Problem: at which thickness of a hydrogen-capped film with (110) faces does the minimum direct gap of C (diamond) reach 2.875 eV, to within 0.010 eV? This is answered by calculations with vdW-DF2 in SIESTA. The geometries used here come from relaxations with r2SCAN. We may carry out runs at 3.8, 8.8, 13.8 and 18.9 Å and at no intermediate or additional settings.

A first calculation at 3.8 Å yields 3.517 eV. The first run, at the outermost setting, gave a value that is too high. With that, the search can only move in one direction. Next comes 8.8 Å, with a result of 2.955 eV. Continuing in the same direction, at 13.8 Å the result is 2.873 eV. That lies within the tolerance, and the search is complete after three runs.

The following table sets out each run in turn, in the order in which the calculations were made.

```
thickness (Å),minimum direct gap (eV)
3.8,3.517
8.8,2.955
13.8,2.873
```